Choice of biaxial strain in the (0001) plane for a target maximum zone-centre phonon frequency without LO shift of TaSe2 (CdI2 type)

The maximum zone-centre phonon frequency without LO shift of TaSe2 (CdI2 type) should reach 275.56 cm⁻¹, within 0.60 cm⁻¹. The biaxial strain in the (0001) plane needed for this is found by PBE+D3(BJ) calculations in VASP 6.6.1. The available settings are limited to -3, -2, -1 and 0 %.

Starting at 0 %, the result is 267.96 cm⁻¹. With the value of the first run too low at the extreme setting, the search can proceed in one direction only. It continues with −2 %, giving 275.52 cm⁻¹. This lies within the tolerance, and the search is complete.